Search over biaxial strain in the (001) plane for InAu2PdSn4 (P2/m). Goal: volume per atom = 23.09 Å³ within 0.02 Å³. Runs: PBEsol, VASP. Runs are available only at -0.75, 0, +0.75 and +1.5 %.

Start at 0 %. Result: 23.20 Å³. Value so far is too high. Since stretching a crystal usually gives it more volume, the next setting is -0.75 %, which gives 23.09 Å³. This is within the tolerance around the target of 23.09 Å³, so the search ends here after two runs.